## A screen of crystals of four elements for a chosen formation energy

Which of 10 crystals of four elements has a formation energy of −0.942 eV/atom, within 0.080 eV/atom? The formation energy is calculated for one candidate at a time with r2SCAN in the unnamed plane-wave code. Previous calculations have determined the volume per atom of each candidate. These values are collected in the table below.

| candidate | structure | volume per atom (Å³) |
|---|---|---|
| SrMnSeO6 | P312 | 12.52 |
| Sr4TaRhO8 | C2/m | 14.20 |
| ZrNb2CN2 | P3m1 | 11.38 |
| Li4ZrCO6 | C2 | 10.91 |
| Sc6Cr2CN | Fm-3m | 18.35 |
| GeSn4Te4Se | R3m | 31.00 |
| Ti2GaPt2Sb | I-42d | 18.76 |
| TaGaCd2As4 | Pmm2 | 26.02 |
| Th2SiGeTe2 | P4/nmm | 27.20 |
| Nb4MoC2N3 | P-6m2 | 10.88 |

Earlier results for crystals of four elements show that those with a larger volume per atom mostly have a higher formation energy. The next candidate is chosen with this in mind.

1. The first calculation is for Sr4TaRhO8. Its formation energy comes out as −2.827 eV/atom.
2. The last result falls short of the target, so GeSn4Te4Se is calculated next, with a larger volume per atom of 31.00 Å³. It gives −0.234 eV/atom.
3. From the last two points, a straight line predicts a volume per atom of roughly 26.41 Å³. The nearest remaining crystal is TaGaCd2As4, with 26.02 Å³. It yields −0.146 eV/atom.
4. With TaGaCd2As4, the result moved away from the target instead of toward it. The volume per atom is a useful guide but not a complete one, and the search continues. Since the value is too high, a candidate with a smaller volume per atom is chosen next. This is Ti2GaPt2Sb, whose volume per atom is 18.76 Å³, and its result is −0.961 eV/atom.

That meets the target of −0.942 eV/atom within the tolerance, and the search stops after four runs.